## Searching crystals that contain titanium for a chosen bulk modulus

Which of 12 crystals that contain titanium has a bulk modulus of 239 GPa, within 5 GPa? We calculate the bulk modulus with PET-OMat-S in UPET, one candidate at a time. Earlier calculations give the formation energy of each candidate:

| candidate | structure | formation energy (eV/atom) |
|---|---|---|
| Ti2CuMo | P4/mmm | -0.14 |
| Zr3TiAl3Si | Pm | -0.45 |
| TiCoCu2Se4 | I-42m | -0.41 |
| Ti3CrCN3 | Cm | -1.25 |
| ZrHfTi4V2Si8 | Cmmm | -0.43 |
| TiNb3Al4Ru8 | R-3m | -0.66 |
| Zr5TiN6 | C2/m | -1.78 |
| Ti2NiPtSi2 | Pmn2_1 | -0.91 |
| TiTaSi2 | Immm | -0.39 |
| TiPdPt2Si4 | Pm | -0.57 |
| Ti2RhRu | P4/mmm | -0.73 |
| Hf2Ti2C3N | R-3m | -1.17 |

Earlier results on crystals that contain titanium point to a trend: where the formation energy is higher, the bulk modulus is mostly lower. This trend guides the choice. First we calculate TiNb3Al4Ru8, which gives a bulk modulus of 219 GPa. That is too low, so we turn to a crystal with a lower formation energy: Ti2NiPtSi2, with -0.91 eV/atom. It gives 176 GPa. Against the rule of thumb, Ti2NiPtSi2 leaves us further from the target, which shows the limits of the formation energy as a guide. Since the value lies below the target, we move to a lower formation energy and take Ti3CrCN3, at -1.25 eV/atom. It yields 255 GPa. Joining the last two results with a straight line, we expect the target near a formation energy of -1.18 eV/atom. The nearest candidate left is Hf2Ti2C3N, with -1.17 eV/atom. It yields 236 GPa. This crystal meets the requirement, and we end the search.